**ZnO (wurtzite): the isotropic strain required for a given volume per atom**

The isotropic strain at which the volume per atom of ZnO (wurtzite) reaches 10.17 Å³, within 0.02 Å³, was determined by calculations with r2SCAN in the unnamed plane-wave code. Only -5.03, -4.77, -2.94, -0.75, 0 and +0.15 % are available as settings for these runs.

At 0 %, the first run gave 11.81 Å³.

Because the result so far was too high and a stretched lattice has more volume per atom, -0.75 % was chosen next. It gave 11.55 Å³.

By a linear estimate through the last two runs, about -4.73 % would be needed. At -4.77 %, the nearest setting available, 10.20 Å³ was obtained.

The last step went the right way but not far enough, so -5.03 %, further on, was run next. It gave 10.12 Å³.

Neither -5.03 % nor -4.77 % gives a result within the tolerance, although the target of 10.17 Å³ lies between their results and no available setting lies between them. The closest value, 10.20 Å³, was obtained with -4.77 %. The target would be reached at about -4.87 % on a straight line between the two.